Screening crystals of four elements for a given bulk modulus

The search looks among 10 crystals of four elements for one with a bulk modulus of 62.29 GPa, within 6.00 GPa. Each candidate is calculated in turn with PBEsol in the unnamed plane-wave code.

The following table shows the volume per atom for each candidate, taken from earlier calculations.

```
candidate    structure  volume per atom (Å³)
ZrTiAl4O10        Amm2                10.642
CdAg2SiSe4       I-42m                24.957
NbAlPC            P3m1                15.840
Ti3VAl2N2         P3m1                12.483
NiPdSiGe            Pm                13.807
Sc4AlGaN6         C2/m                10.460
MgZn2CdO4         Amm2                13.380
Al3AgAs2Se2      P-4m2                23.496
YSc4InN6            Cm                11.929
CuAgIrRu          P3m1                13.973
```

Earlier results for crystals of four elements show that those with a larger volume per atom mostly have a lower bulk modulus. This trend guided the choice of candidates. The first calculation, for Ti3VAl2N2, gives 171.15 GPa. This is too high. A crystal with a larger volume per atom is next. This is Al3AgAs2Se2, with a volume per atom of 23.496 Å³. It gives 66.45 GPa. The crystal meets the condition. The search took two runs.